**Search over biaxial strain in the (0001) plane for the target in-plane stress of Sc2AlBiO6 (R3)**

This search looks for the biaxial strain in the (0001) plane at which the in-plane stress of Sc2AlBiO6 (R3) comes to 3.085 GPa, within 0.700 GPa, using PBEsol in VASP. The search is limited to the settings -2, -1, +1 and +2 %.

A first run at +2 % returns 6.891 GPa. The value so far is too high. Since more stretching needs more tensile stress, the search moves to +1 %, which gives 3.474 GPa. The result matches the target of 3.085 GPa within the tolerance, and the search stops after two runs.